Goal of this search: a volume per atom of 25.379 Å³ for In2BAs3 (P3m1), with a tolerance of 0.060 Å³. The setting varied is biaxial strain in the (0001) plane. Calculations use PBE in VASP. We may pick from 0, +1, +2 and +3 %. No other setting can be run.

First try: 0 %. This gives 24.296 Å³. Our value is too low. Because stretching a crystal usually gives it more volume, the search moves toward +2 %. That run gives 25.031 Å³.

Draw a straight line through the last two results. It hits the target at about +2.9 %. We run the nearest setting, +3 %, and get 25.401 Å³. The result matches 25.379 Å³ within the tolerance. We stop here.